### Screening crystals that contain zinc by minimum optical phonon frequency

There are 13 crystals that contain zinc to choose from. We want one whose minimum optical phonon frequency is 46 cm⁻¹, within 2 cm⁻¹, and we calculate one candidate at a time with PET-OMAD-S in UPET 0.3.1. Earlier calculations provide a useful starting point. The table lists the bulk modulus of every candidate.

| candidate | bulk modulus (GPa) |
|---|---|
| MgZn2O3 (P3m1) | 133.74 |
| ZnInAsTe (R3m) | 49.87 |
| BaZnPdAs2 (C2/m) | 58.12 |
| ZnAlRe2Mo2 (Cm) | 217.84 |
| ZnCdHgSe3 (Imm2) | 54.31 |
| Lu2Zn3In3 (Pmm2) | 67.20 |
| Hf4ZnSi (I422) | 116.23 |
| SrZnAsF (P4/nmm) | 56.61 |
| Zn2BeSeS2 (P3m1) | 75.27 |
| Zn5Hg3S8 (Pm) | 67.97 |
| ZnCdHgTe3 (Cm) | 42.88 |
| Zn7Se6S (Imm2) | 64.01 |
| MgZn2CdTe4 (Pm) | 41.64 |

In earlier results for crystals that contain zinc, crystals with a higher bulk modulus mostly show a higher minimum optical phonon frequency. The choice of candidate follows this trend.

We begin with ZnInAsTe. Its minimum optical phonon frequency comes out as 38 cm⁻¹. We are below the target, so the next crystal should have a higher bulk modulus. Lu2Zn3In3 fits, with 67.20 GPa, and gives 51 cm⁻¹. Following the straight line through the last two results leads to a bulk modulus near 60.53 GPa. The best match left is BaZnPdAs2, at 58.12 GPa. Its value is 39 cm⁻¹. The value is below the target. We therefore choose Zn7Se6S, which has a higher bulk modulus of 64.01 GPa, and obtain 40 cm⁻¹. Let us take stock. The results so far, combined with the rule that guided our choices, say that the crystal we seek should have a bulk modulus between 64.01 GPa and 67.20 GPa. Checking the list of untried candidates, we find none in this range. The search therefore ends without a find. For comparison, the closest value seen across four runs was 51 cm⁻¹, for Lu2Zn3In3.